Finding the biaxial strain in the (001) plane that gives TiGa (P4/mmm) the wanted density

Using PBE in CP2K 2026.2, we look for the biaxial strain in the (001) plane at which the density of TiGa (P4/mmm) equals 6.214 g/cm³ to within 0.020 g/cm³. Keep in mind that calculations are available only at -2.4, -1.2, 0, +1.2 and +2.4 %, so the answer has to be one of these settings.

The calculation at 0 % comes out at 6.171 g/cm³. So far the result is too low. Recall that stretching a crystal usually lowers its density. Following that, we try −2.4 % next and obtain 6.328 g/cm³. The linear estimate through the last two runs is about −0.7 %. At −1.2 %, the nearest setting available, the result is 6.249 g/cm³. No setting meets the tolerance. The target of 6.214 g/cm³ lies between the results for −1.2 % and 0 %, which are neighbouring settings, but neither result is close enough. The closer of the two is −1.2 %, with 6.249 g/cm³. A straight line between the two results reaches 6.214 g/cm³ at about −0.7 %.